Here the biaxial strain in the (001) plane is varied until the density of SnO (P4/nmm) comes to 6.139 g/cm³, allowing 0.020 g/cm³ either way. Each run is a rev-vdW-DF2 calculation in VASP 6.6.1. The set of settings is fixed at -1.5, 0, +1.5 and +3 %, and runs outside that set are not possible.

A first run at −1.5 % comes out at 6.356 g/cm³. So far the result is too high, and because stretching a crystal usually lowers its density, the search moves to 0 %. That run gives 6.244 g/cm³. Drawing a straight line through the last two points puts the target near +1.4 %. I used +1.5 %, the closest available setting, and got 6.139 g/cm³. That counts as a match for the target, and the search is finished after three runs.